The workflow varies the biaxial strain in the (0001) plane for ZrReS4 (P-6m2). It stops when the calculated in-plane stress is within 0.20 GPa of 2.32 GPa. All runs use PBE+D3(BJ) in VASP 6.6.1. Calculations are restricted to the settings -1, -0.5, +0.5 and +1 %.

Run one uses -0.5 %. It yields -1.18 GPa. The current value is too low. It is known that more stretching needs more tensile stress. The search therefore moves to +0.5 %, which gives 1.15 GPa. The last two results define a straight line. This line meets the target at about +1.00 %. The next run uses the nearest setting, +1 %, and gives 2.28 GPa. This meets the tolerance. The workflow ends the search.